Which of 9 crystals of space group Cm has a minimum direct gap of 0.591 eV, within 0.040 eV? We calculate the minimum direct gap with PBE+D3(BJ) in GPAW, one candidate after another.

The table below collects the volume per atom of every candidate from earlier calculations.

| candidate | volume per atom (Å³) |
|---|---|
| Ga2In4TeSe5 | 28.4 |
| Mo2TeSeS2 | 19.2 |
| Ga5InTe5Se | 29.6 |
| WMoTe2S2 | 20.4 |
| Ga3As2P | 22.3 |
| MoTeSe | 21.9 |
| Mg2Cd2TeSe3 | 28.6 |
| SiGeP2 | 19.5 |
| VInN2Cl2 | 18.7 |

The choice follows a trend from earlier results for crystals of space group Cm: where the volume per atom is larger, the minimum direct gap is mostly smaller.

For the first candidate, WMoTe2S2, the calculation yields 1.214 eV. The result is too high. A larger volume per atom points to Ga2In4TeSe5, with 28.4 Å³, and the calculation gives 0.230 eV. The value falls short of the target, so we move to Ga3As2P, whose volume per atom of 22.3 Å³ is smaller. It gives 0.781 eV. After three runs, the search ends without a match. The results so far and the rule that guides the search place the wanted crystal at a volume per atom between 22.3 Å³ and 28.4 Å³, yet none of the untried candidates falls in this range. The closest result is that of Ga3As2P, at 0.781 eV.